### Matching a wanted volume per atom within crystals of three elements

This section looks for a volume per atom of 16.7 Å³, within 0.4 Å³, among 9 crystals of three elements. We compute the volume per atom of each candidate separately, with PW91 in VASP. The table below gives the known mean atomic mass of each candidate.

| candidate | mean atomic mass (u) |
|---|---|
| AlBiO3 (R3m) | 57 |
| HfSi2O6 (C2) | 37 |
| GaAgSe2 (I-42d) | 84 |
| Si3Ge2C (P3m1) | 40 |
| TiNiSn (half-Heusler) | 75 |
| Si2GeSn (Fmm2) | 62 |
| Si3Ge3Sn2 (Cm) | 67 |
| Cu2AuBi3 (P-3m1) | 159 |
| KCuO (half-Heusler) | 40 |

Earlier work on crystals of three elements shows a trend. A higher mean atomic mass mostly comes with a larger volume per atom. The next candidate is chosen with this in mind.

GaAgSe2 is calculated first. It gives 25.7 Å³. Since the result is too high, HfSi2O6 comes next. Its mean atomic mass of 37 u is lower. The calculation gives 16.2 Å³. This lies below the target. We therefore try KCuO, whose mean atomic mass is higher, at 40 u. Its result is 16.9 Å³. This is the crystal that was looked for. The search took three runs.